## Biaxial strain in the (001) plane as a means to set the mean nearest-neighbour distance of ScVAs3I3 (Pm)

The question is at which biaxial strain in the (001) plane the mean nearest-neighbour distance of ScVAs3I3 (Pm) reaches 2.6211 Å, within 0.0006 Å. Calculations with PBE+D3(BJ) in VASP answer it. Values can be obtained at -2.4, -1.2, 0, +1.2 and +2.4 %, but not in between.

The first setting is 0 %. It gives 2.6304 Å. The result so far is too high. Since stretching a crystal usually moves its atoms apart, the next setting is -1.2 %. It gives 2.6263 Å.

A straight line through the last two runs reaches the target at about -2.7 %. The nearest setting available is -2.4 %. It gives 2.6213 Å. This meets the target of 2.6211 Å within the tolerance. The search is complete.